Using UPET with PET-MAD-S 1.6, the transverse speed of sound is calculated for one candidate at a time, to find which of 13 crystals of space group I2_12_12_1 has a value of 3.12 km/s, within 0.05 km/s. The table below lists the known mean atomic mass for each of the candidates.

```
candidate	mean atomic mass (u)
ZnGeAsP	61
ZnSnAsP	72
MgSnAsP	62
MgGeSbAs	73
ZnSnSbAs	95
CdPbAsP	106
CdSnBiSb	140
ZnSiSbAs	73
BeGeAsP	47
HgSiSbAs	106
MgSiSbAs	62
CdSnAsP	84
AlCuBrN	46
```

For crystals of space group I2_12_12_1, previous calculations suggest that a higher mean atomic mass usually goes together with a smaller value of the transverse speed of sound. The search made use of this trend.

CdSnAsP is calculated first, with a result of 2.18 km/s. The value is too low. The next choice is therefore BeGeAsP, which has a lower mean atomic mass of 47 u, and its result is 3.68 km/s. The last two results give a straight line. The target lies at a mean atomic mass of about 61 u. Of the candidates left, ZnGeAsP is closest (61 u). It gives 3.00 km/s. Taking the results so far together with the rule that guided the search, the crystal we were looking for should have a mean atomic mass between 47 u and 61 u. None of the remaining candidates falls in that range, so the search ends here without a match. The closest result was that of ZnGeAsP, at 3.00 km/s.